Using VASP and PBE+D3(BJ), the energy above the bulk is calculated for candidates from a set of 16 sheets that contain tellurium, one at a time, until a value within 0.01 J/m² of 0.64 J/m² is found.

Values of mean nearest-neighbour distance for all candidates are available from earlier calculations and are given in the table.

| candidate | form | mean nearest-neighbour distance (Å) |
|---|---|---|
| InSbTe2S | single layer | 2.8460 |
| MnFeTeSe | 3 layers | 2.4325 |
| InBi2SbTe6 | single layer | 3.0156 |
| Bi2Sb4Te6Se3 | 2 layers | 2.9889 |
| ZrHf2TeSe5 | 2 layers | 2.6840 |
| ZrTiTe2Se2 | single layer | 2.6551 |
| LaYTe6 | single layer | 3.1341 |
| BiSb3Te3Se3 | 2 layers | 2.8796 |
| GaIn5Te2Se4 | 2 layers | 2.6648 |
| Pt2Te2SeS | 2 layers | 2.5753 |
| LaLuTe6 | 2 layers | 3.1097 |
| WTe2 | 3 layers | 2.7474 |
| WMo2SnTe8 | single layer | 2.7793 |
| TiTaTe2S2 | single layer | 2.5505 |
| TiSbTe2Se2 | 2 layers | 2.6624 |
| NbW3Te6Se2 | single layer | 2.6837 |

Earlier results for sheets that contain tellurium show that those with a larger mean nearest-neighbour distance mostly have a lower energy above the bulk. This guides the choice of candidates.

For InSbTe2S, the first crystal calculated, the energy above the bulk comes out as 0.39 J/m².

Below target. Selecting a smaller mean nearest-neighbour distance: MnFeTeSe, mean nearest-neighbour distance 2.4325 Å, result 0.64 J/m².

This is the crystal that was looked for. No further candidates are examined.